This section finds the strain along [0001] under uniaxial stress at which B2PN (R3m) has a band gap of 1.26 eV, within 0.01 eV. The runs use GFN1-xTB in tblite 0.8.0. The calculations cover only the settings 0, +0.8, +1.6 and +2.4 %.

A first run is made at 0 %. The result is 1.30 eV.

Too high a result at the end of the range leaves only one direction open. The first run gave such a result. The next run therefore uses +0.8 %. It yields 1.29 eV.

The direction was right, but the step was too small. A run further on, at +1.6 %, gives 1.26 eV.

The result is close enough to the target. The search took three runs.